### Selecting from crystals of three elements a crystal with a chosen band gap

Calculations with DD-r2SCANH in VASP are used to find which of 10 crystals of three elements has a band gap of 1.94 eV, within 0.20 eV. They are made for one candidate at a time. The structures used here are not relaxed with the present method but had been relaxed earlier with r2SCAN.

The table below gives the mean atomic mass of each candidate, which is known beforehand.

```json
[
  {"candidate": "ScInN2 (C2/m)", "mean atomic mass (u)": 46.9},
  {"candidate": "Si3GeO8 (Cmmm)", "mean atomic mass (u)": 23.7},
  {"candidate": "ScAuS2 (R-3m)", "mean atomic mass (u)": 76.5},
  {"candidate": "SiCN2 (Pmn2_1)", "mean atomic mass (u)": 17.0},
  {"candidate": "WSeO6 (R-3)", "mean atomic mass (u)": 44.9},
  {"candidate": "CdZnS2 (P-4m2)", "mean atomic mass (u)": 60.5},
  {"candidate": "Mg5ZnO6 (P4/mmm)", "mean atomic mass (u)": 23.6},
  {"candidate": "GaInP2 (P-4m2)", "mean atomic mass (u)": 61.6},
  {"candidate": "Al2InP3 (I-4m2)", "mean atomic mass (u)": 43.6},
  {"candidate": "ScAlN2 (C2/m)", "mean atomic mass (u)": 25.0}
]
```

Within crystals of three elements, earlier results show a higher mean atomic mass mostly paired with a smaller band gap, and this is what guides the choice here.

We begin with Mg5ZnO6 and obtain 6.28 eV. This is too high, so the next candidate should have a higher mean atomic mass: GaInP2, with a mean atomic mass of 61.6 u. It gives 1.81 eV. Its result lies within the tolerance of the target, so this is the crystal sought, found after two runs.